The aim was to identify, among 9 crystals of space group P2/m that contain nitrogen, a crystal whose density equals 8.954 g/cm³ to within 0.070 g/cm³. Calculations at the WC level were run with SIESTA for one candidate at a time. The table below gives the previously known mean atomic mass of each candidate.

\begin{tabular}{lr}
\hline
candidate & mean atomic mass (u) \\
\hline
Zr2HfN3 & 67.16 \\
YSc2InN4 & 43.71 \\
NbMo3N4 & 54.60 \\
HfNb7N8 & 58.81 \\
ZrNb2MoN4 & 53.63 \\
TiNb7N8 & 50.64 \\
ZrNb7N8 & 53.35 \\
HfNb2MoN4 & 64.53 \\
TiNb2MoN4 & 48.21 \\
\hline
\end{tabular}

For crystals of space group P2/m that contain nitrogen, it was found earlier that the density is mostly higher where the mean atomic mass is higher. This trend is used in selecting candidates.

The first candidate was Zr2HfN3, for which a density of 9.477 g/cm³ was obtained. The value exceeds the target. Accordingly, HfNb2MoN4, whose mean atomic mass is lower at 64.53 u, was calculated next and yielded 9.955 g/cm³. The result for HfNb2MoN4 moved away from the target, contrary to the rule of thumb. The mean atomic mass is therefore not the only factor, and the search was continued. A result above the target was obtained, so HfNb7N8 was selected, having a lower mean atomic mass of 58.81 u. The calculation gave 9.067 g/cm³. Since the last result was too high, a candidate with a lower mean atomic mass was taken. For NbMo3N4 (54.60 u), 8.971 g/cm³ was obtained. This crystal is therefore the one that was sought, and the search is ended.